Which of the crystals that contain yttrium has the maximum zone-centre phonon frequency without LO shift we want

Out of 10 crystals that contain yttrium, we look for one with a maximum zone-centre phonon frequency without LO shift of 278.4 cm⁻¹, within 20.0 cm⁻¹, and compute the maximum zone-centre phonon frequency without LO shift one candidate at a time with PBE in VASP.

From earlier calculations we already have the volume per atom of each candidate, and we put them in a table.

```
candidate,structure,volume per atom (Å³)
YN,rock salt,14.74
YGa5Co,P4/mmm,17.44
Y2ScInN4,C2/m,13.51
YSc2N3,I4/mmm,12.70
Cs2YAgCl6,Fm-3m,31.85
YPdGe,half-Heusler,22.15
YSc4N5,I4/m,12.21
YSc2InN4,P2/m,12.72
YTl2AuCl6,Fm-3m,30.61
YScBN3,P3m1,10.54
```

Among crystals that contain yttrium, a larger volume per atom mostly goes with a lower maximum zone-centre phonon frequency without LO shift, judging by earlier results. That guides our choice here.

Our first calculation, for YScBN3, gives a maximum zone-centre phonon frequency without LO shift of 691.0 cm⁻¹. The result is above the target, so we go for a larger volume per atom. With YTl2AuCl6, at 30.61 Å³, we get 291.2 cm⁻¹. Here we find it: this is the crystal we are after.